### NiGe (Pnma): finding the biaxial strain in the (010) plane for a given mean nearest-neighbour distance

Which biaxial strain in the (010) plane gives NiGe (Pnma) a mean nearest-neighbour distance of 2.330 Å, within 0.001 Å? Runs with r2SCAN+SOC in the unnamed code settle this. Calculations can only be run at the following settings: -0.8, 0, +0.8 and +1.6 %.

At 0 % the result is 2.324 Å. So far the result is too low, and stretching a crystal usually moves its atoms apart. This points to +1.6 %, where we obtain 2.334 Å. A straight line through the last two runs reaches the target at about +0.96 %. The nearest available setting is +0.8 %, which gives 2.329 Å. This falls within the tolerance, which ends the search.